## Searching crystals of space group P-3m1 for a wanted longitudinal speed of sound

Among 10 crystals of space group P-3m1, we looked for one with a longitudinal speed of sound of 7.8 km/s, within 0.1 km/s. The longitudinal speed of sound was calculated with SevenNet-0 in SevenNet 0.13.0, candidate by candidate.

Each candidate had a volume per atom from previous calculations. These values are listed below.

| candidate | volume per atom (Å³) |
|---|---|
| Sr2GeTe3 | 33.98 |
| MnFe2Ni9 | 11.12 |
| Ce2TeS2 | 28.93 |
| ScGaAu2S4 | 22.46 |
| Mg2SnSe3 | 23.42 |
| Ba3Nb2SnO9 | 14.65 |
| CuAuSn2 | 21.29 |
| Hf2TeN2 | 16.38 |
| LaYAl2O6 | 12.92 |
| Al2GaF9 | 12.67 |

Earlier results for crystals of space group P-3m1 showed a pattern. Those with a larger volume per atom mostly had a lower longitudinal speed of sound. This guided the choice.

A first calculation on Hf2TeN2 gave a longitudinal speed of sound of 4.5 km/s.

That was too low. So a crystal with a smaller volume per atom came next: Al2GaF9, with 12.67 Å³. It gave 7.8 km/s.

That result lay within the tolerance. This was the crystal looked for, found after two runs.